The aim is to set the biaxial strain in the (11-20) plane so that LiHF2 (R-3m) reaches a maximum zone-centre phonon frequency without LO shift of 1656.87 cm⁻¹, to within 8.00 cm⁻¹. Calculations with PBEsol in VASP 6.6.1 are used for this. Runs are only possible at 0, +1.5, +3 and +4.5 %.

Run one, at 0 %, returns 1773.53 cm⁻¹. The first setting was the outermost one available. Its value was too high. So the remaining choices all lie on one side. We try +1.5 % next and obtain 1715.37 cm⁻¹. Fit a straight line to the last two points. It meets the target at about +3.0 %. So the next run is at +3 %, the nearest setting, and gives 1660.41 cm⁻¹. The result falls within the tolerance. No further runs are needed.

Here are all the runs from this section, listed in the order they were made.

```
strain (%)  max. phonon at Γ, no LO shift (cm⁻¹)
0                                        1773.53
1.5                                      1715.37
3                                        1660.41
```